This section searches 11 crystals that contain rhenium for one with a density of states near the Fermi level of 0.60 states/eV per atom within 0.01 states/eV per atom. Each candidate's density of states near the Fermi level is calculated in turn with PBEsol, using FLEUR. Structural relaxation was carried out separately, with PBE+D3(BJ), before the present calculations were run. For each candidate, the mean atomic mass is available in advance, as follows.

```
candidate	mean atomic mass (u)
ReWSeS3 (P3m1)	90.9
ReMoSe2S2 (P3m1)	84.0
TaReSe4 (P-6m2)	113.8
Re2Se3S (P3m1)	106.9
Re2TeSe2S (P3m1)	115.0
ReTeSe (P6_3mc)	130.9
Re2TeS3 (P3m1)	99.4
ReTeS (P6_3mc)	115.3
ReMoS4 (Cm)	68.4
ZrReS4 (P-6m2)	67.6
Re2SeS3 (P3m1)	91.3
```

Among crystals that contain rhenium, a higher mean atomic mass has mostly gone with a higher density of states near the Fermi level in earlier results. This trend is used to choose which candidate to try.

Starting with Re2Se3S gives a density of states near the Fermi level of 0.72 states/eV per atom. With the value above the target, a candidate with a lower mean atomic mass is needed, and ReWSeS3 (90.9 u) gives 0.60 states/eV per atom. ReWSeS3 gives 0.60 states/eV per atom, close enough to 0.60 states/eV per atom. The search took two runs.